The aim is to find which of 9 gallium vacancies has a defect formation energy of 1.35 eV, within 0.20 eV. The defect formation energy is calculated for one candidate at a time with MACE-MPA-0 in MACE.

The table below lists the outward shift of the neighbours of each candidate, taken from earlier calculations.

```
candidate	crystal structure	defect	mean outward shift of neighbours (Å)
GaInCu2O4	P-3m1	Ga vacancy, cell of 31 atoms	0.21
AlGa5N6	Cm	Ga vacancy (site 2 of 5), cell of 35 atoms	0.18
Ga5InN6	Cm	Ga vacancy (site 2 of 5), cell of 23 atoms	0.12
Ga4SbAs3	R3m	Ga vacancy (site 3 of 4), cell of 31 atoms	-0.23
Nb3Ga	Pm-3n	Ga vacancy, cell of 31 atoms	0.03
AlGaSbP	R3m	Ga vacancy, cell of 27 atoms	-0.32
Ga4SbAsP2	R3m	Ga vacancy (next to 3 P and 1 Sb), cell of 31 atoms	-0.18
Al6Ga	C2/m	Ga vacancy, cell of 34 atoms	-0.06
Al2Ga3InSb6	P3m1	Ga vacancy (site 2 of 3), cell of 35 atoms	-0.28
```

The choice was guided by earlier results for gallium vacancies, in which a larger outward shift of the neighbours mostly comes with a higher defect formation energy.

For the first candidate, the Ga vacancy in Al2Ga3InSb6, the result is 1.59 eV. The result is too high, so a crystal with a smaller outward shift of the neighbours is chosen next: the Ga vacancy in AlGaSbP, with -0.32 Å. It gives 1.23 eV. With this result the search is complete: this crystal is the one required.